Search for a target longitudinal speed of sound among crystals of four elements

I look among 14 crystals of four elements for one with a longitudinal speed of sound of 6.290 km/s, to within 0.200 km/s. Each candidate is calculated in turn with SevenNet-0 in SevenNet.

The mean atomic mass of each candidate, known before the search:

```
candidate    structure  mean atomic mass (u)
Cs2CuAuO2         C2/m                 93.06
Al3CoNiPt         P4mm                 65.61
Ta3NbCr2C6          P3                 67.65
CoRuSiGe        Pmn2_1                 65.18
MgGeSnO5          Amm2                 36.95
CoAg2GeSe4      Pmn2_1                 82.90
Al2Ga5Sb4P3        R3m                 70.18
In4SbAsP2        P-42m                 89.74
La3Al2FeO9      P4/mmm                 44.70
GaAuTeSe           R3m                118.32
GaIn4AsP4          R3m                 72.78
Sr2ZrRuO6       P4/mmm                 46.35
Sr2HfNbO6       P4/mmm                 54.26
AlGaTlSb3         Imm2                111.06
```

I go by a trend from earlier results for crystals of four elements: the ones with a higher mean atomic mass mostly have a lower longitudinal speed of sound.

I start with Ta3NbCr2C6: 5.402 km/s. That is below the target. I move to a lower mean atomic mass and take Sr2HfNbO6 (54.26 u), which gives 6.309 km/s. It matches 6.290 km/s within the tolerance, so this is the crystal I wanted.